Our aim was to locate the pressure at which SnTe (rock salt) has a lattice parameter a of 6.35 Å, allowing a deviation of 0.01 Å, and we did this through a series of PW91 calculations in Quantum ESPRESSO. The set of settings we were able to run comprises 0, 0.5, 1, 1.5 and 2 GPa and nothing else.

The search opened with a run at 0 GPa, which gave 6.39 Å. The value obtained so far was too high, and since pressure usually shortens the lattice parameters, the search moved to 1 GPa, which gave 6.35 Å. That is close enough to the target of 6.35 Å, and no further runs were needed.